At which biaxial strain in the (001) plane does HfO2 (rutile) reach a band gap of 5.78 eV, within 0.01 eV? This is answered with HSE06@PBE calculations in GPAW 26.7.0. The crystal structures had been relaxed beforehand with a different method, PBEsol. Only the settings -0.8, 0, +0.8 and +1.6 % are available for calculation.

A first calculation at +1.6 % gives 5.72 eV. At the starting setting, which lies at one end of the range, the value came out too low. All remaining candidates lie on one side of this setting. Of these, +0.8 % was run next. Its result is 5.78 eV. The deviation from 5.78 eV is within the tolerance. In total, the search took two runs.